Searching crystals that contain indium for a target mean nearest-neighbour distance

Using UPET 0.3.1 with PET-MAD-S 1.6+D3(BJ), we calculate the mean nearest-neighbour distance of 11 crystals that contain indium, one at a time, looking for a value of 2.5245 Å within 0.0300 Å.

We already know the mean atomic mass of all the candidates. The values are listed below.

| candidate | structure | mean atomic mass (u) |
|---|---|---|
| InAgTeSe | I2_12_12_1 | 107.3 |
| Y2AlGa3In2N8 | Pm | 47.2 |
| GaInTeSe | R3m | 97.8 |
| GaIn4Sb4P | Cm | 104.7 |
| Y3AlGa3InN8 | Pm | 45.6 |
| In2TeS | Pmn2_1 | 97.3 |
| Al2GaInP4 | Pm | 45.3 |
| In4SeS3 | Pm | 79.3 |
| AlGa2In3N6 | Cm | 49.6 |
| InCuO2 | R-3m | 52.6 |
| Al2InBP4 | P3m1 | 37.9 |

Earlier results for crystals that contain indium show that those with a higher mean atomic mass mostly have a larger mean nearest-neighbour distance, and we use this to guide the choice.

1. For AlGa2In3N6, the first candidate, the calculated mean nearest-neighbour distance is 1.9885 Å.
2. Too low. A higher mean atomic mass should help, so In2TeS is next, with a mean atomic mass of 97.3 u. It gives 2.6654 Å.
3. A linear estimate from the last two results suggests a mean atomic mass of about 87.4 u. Among those left, In4SeS3 is nearest, with 79.3 u. Its result is 2.5394 Å.

This is the crystal we were looking for, so the search stops here.